With PBEsol in GPAW, the volume per atom of 14 crystals of space group Imma is calculated in turn to find one within 0.4 Å³ of 12.3 Å³.

The candidates and their known mean atomic mass are as follows:

```
candidate  mean atomic mass (u)
ZnCdSnO4                  51.50
ZrTaW                    152.00
LaCoO3                    49.17
ScAlO3                    23.99
CoSbO4                    40.78
LiTaGaS4                  55.12
La2AsN                    91.69
Zr4SiC                    67.50
MgZnNi                    49.46
AlGaSe3                   66.72
CoCu                      61.24
ZrVW                     108.67
YAlIr                    102.70
ZrNbW                    122.66
```

For crystals of space group Imma, earlier results link a higher mean atomic mass to a larger volume per atom in most cases, which guides the choice of candidate.

1. First comes La2AsN, which gives 23.3 Å³.
2. The value is too high, so ScAlO3 is tried next for its lower mean atomic mass of 23.99 u. It gives 9.5 Å³.
3. The last two results, joined by a straight line, suggest a mean atomic mass of about 37.73 u. Among the rest, CoSbO4 (40.78 u) is nearest. It gives 12.1 Å³.

This crystal is the one looked for, found after three runs.